The question considered here is at which strain along [0001] under uniaxial stress the volume per atom of CoSnO3 (R-3) reaches 11.833 Å³, to within 0.010 Å³. It is answered by calculations with BEEF-vdW in VASP 6.6.1. It should be understood that results can be obtained solely at -3, -2, -1 and 0 %.

The search begins at -3 %, where the value obtained is 11.698 Å³. The value obtained so far is too low. Since stretching a crystal usually gives it more volume, the next run is made at -2 %, which gives 11.763 Å³. On a linear estimate from the preceding two runs, the target should be met near -0.9 %. The next run is at -1 %, the nearest setting available, and gives 11.828 Å³. This value lies within the tolerance, so no further runs are needed.